Task: find the pressure at which the mean nearest-neighbour distance of GaIn2As3 (Cmcm) reaches 2.550 Å, within 0.002 Å. Calculations with PBEsol in VASP 6.6.1 answer this. Runs are possible only at 0, 1, 2, 3 and 4 GPa.

The first run, at 0 GPa, gives 2.580 Å. The value so far is too high. Since pressure usually brings the atoms closer together, the next setting is 2 GPa. It gives 2.558 Å. From the last two runs, a linear estimate gives roughly 2.7 GPa. 3 GPa is the nearest setting on offer, and it yields 2.557 Å. Going the same way, the search continues at 4 GPa. Result: 2.550 Å. That is within the tolerance of the target, so the search ends.

All runs described above are listed below in the order they were made.

```
pressure (GPa),mean nearest-neighbour distance (Å)
0,2.580
2,2.558
3,2.557
4,2.550
```